### Finding the biaxial strain in the (0001) plane that gives HfSiC2 (P6_3mc) the wanted minimum direct gap

At which biaxial strain in the (0001) plane does the minimum direct gap of HfSiC2 (P6_3mc) reach 1.642 eV, within 0.030 eV? We answer this with calculations using r2SCAN in the unnamed plane-wave code. A different method, PBEsol, was used earlier to relax the crystal structures. For this question, the runs are limited to -1.6, -0.8, 0, +0.8 and +1.6 %. Other settings cannot be computed here.

At 0 %, the first calculation gives 1.328 eV.

We are below the target, and one run is not enough to know the direction. So the next run is at +0.8 %, and it gives 1.478 eV.

A linear estimate based on the last two runs points to about +1.67 %. At +1.6 %, the nearest available setting, the result is 1.628 eV.

This result is within the tolerance, and we are done after three runs.